Calculations at the HSE06@PBE level with GPAW 26.7.0 were used to find the biaxial strain in the (11-20) plane for which the band gap of K3Li3AsP (R3m) equals 1.861 eV to within 0.007 eV. The atomic positions and cell parameters had been optimized with PBEsol before these calculations were performed. The search is limited to the values -1.5, -0.75, 0, +0.75 and +1.5 %, at which calculations can be performed.

A first run at −0.75 % gave 1.835 eV.
A second run at −1.5 % was made to determine the direction, since the first value was too low. It yielded 1.859 eV.
This is within the tolerance, and the search was therefore ended.